Using PBE in VASP, calculate the lattice parameter a of 8 crystals of space group P-4m2 that contain bismuth one by one until one comes to 4.531 Å within 0.020 Å. Candidates with their known mean atomic mass:

```
candidate	mean atomic mass (u)
Al2BiSb	96.2
Al6BiSb5	81.6
LaGdPt2Bi2	184.0
Dy4Ni3Bi8	166.5
Na2MnZnBi2	97.4
Ba3Cd2Bi3	158.0
GaInBi2	150.6
Ho4Mn3Bi6Sb2	154.8
```

Past results for crystals of space group P-4m2 that contain bismuth: where the mean atomic mass is higher, the lattice parameter a is mostly larger too. Choosing candidates on that basis.

The first crystal calculated is Ho4Mn3Bi6Sb2, giving 4.448 Å. That is below the target. Moved to a higher mean atomic mass with Dy4Ni3Bi8, at 166.5 u. Result: 4.530 Å. This is the crystal sought (target 4.531 Å). Search stopped after two runs.